Calculations with PBEsol in Quantum ESPRESSO 7.5 serve to establish the biaxial strain in the (0001) plane at which Ba3CaNb2O9 (P6_3/mmc) attains a band gap of 3.15 eV, within 0.01 eV. The available runs are restricted to the settings -2, -1, 0, +1 and +2 %.

The first run, at 0 %, gives 3.22 eV. The value is too high, but one run alone does not indicate the direction of change, so a second run follows at -2 %, giving 3.34 eV. The last two results, joined by a straight line, reach the target at roughly +1.2 %. At +1 %, the nearest available setting, the result is 3.16 eV. This lies within the tolerance, and the search is complete after three runs.